## The biaxial strain in the (001) plane that gives InCo2Ni (I4/mmm) a chosen maximum atomic spin moment

At which biaxial strain in the (001) plane does the maximum atomic spin moment of InCo2Ni (I4/mmm) reach 1.483 μB? A deviation of 0.006 μB is allowed. The runs use PBE in VASP. The settings at which a calculation may be performed are restricted to -1.2, 0, +1.2 and +2.4 %.

The first run is at +2.4 %. It gives 1.368 μB.

The first run used a setting at one end of the range. Its result was too low. Only settings on one side remain. The next run uses 0 %. It gives 1.456 μB.

A linear estimate from the last two runs points to about -0.7 %. The run at -1.2 % is the nearest possible. Its value is 1.487 μB.

The run at -1.2 % gives 1.487 μB. This meets the target of 1.483 μB. The search took three runs.

All runs are collected in the table below. The order is the order of calculation.

```
strain (%),max. spin moment of an atom (μB)
2.4,1.368
0,1.456
-1.2,1.487
```